This entry searches for the pressure at which Ba2ZrTiO6 (P4/mmm) has a lattice parameter c of 7.994 Å, within 0.006 Å. All runs use rigid-ion Morse in LAMMPS. Runs are available only at 0, 2, 4, 6 and 8 GPa.

The search starts at 0 GPa. The result is 8.054 Å.

The value is too high, and pressure usually shortens the lattice parameters. So 4 GPa comes next. It gives 7.997 Å. This meets the target of 7.994 Å. No further runs.